### Finding a crystal with a set maximum zone-centre phonon frequency without LO shift among crystals that contain zinc

The target is a maximum zone-centre phonon frequency without LO shift of 281.5 cm⁻¹, within 20.0 cm⁻¹. The candidates are 12 crystals that contain zinc. Each run uses SevenNet-l3i5 in SevenNet 0.13.0 on one candidate.

The bulk modulus of each candidate is known from earlier calculations. The table lists these values.

| candidate | bulk modulus (GPa) |
|---|---|
| Zn2Pb2Se3S (Pm) | 41.4 |
| Zn4Te3Se (P3m1) | 46.3 |
| ZnP4 (P2_1/c) | 63.2 |
| ZnCdCuO3 (P3m1) | 113.3 |
| Mg3Zn2CdO6 (P3m1) | 113.3 |
| Mg3ZnSi2O8 (Pmc2_1) | 119.3 |
| ZnCdSn2O6 (R3) | 129.9 |
| ZnTe (zinc blende) | 45.4 |
| Zn2Ga2O5 (P6_3/mmc) | 160.9 |
| ZnIn4CdO8 (F-43m) | 137.2 |
| Zn6Al3GaO12 (Cm) | 164.4 |
| Zn2CdHg3Se6 (P3m1) | 46.0 |

Within crystals that contain zinc, the maximum zone-centre phonon frequency without LO shift is mostly higher where the bulk modulus is higher. This rule from earlier results directs the search.

The first candidate is Zn6Al3GaO12. Its maximum zone-centre phonon frequency without LO shift comes out as 735.2 cm⁻¹.

This result is too high. A crystal with a lower bulk modulus is therefore next. This is ZnP4, with a bulk modulus of 63.2 GPa. It gives 412.5 cm⁻¹.

This is above the target. The next crystal is Zn2Pb2Se3S, whose bulk modulus of 41.4 GPa is lower. It gives 267.9 cm⁻¹.

The result matches the target of 281.5 cm⁻¹ within the tolerance. The search ends with this crystal.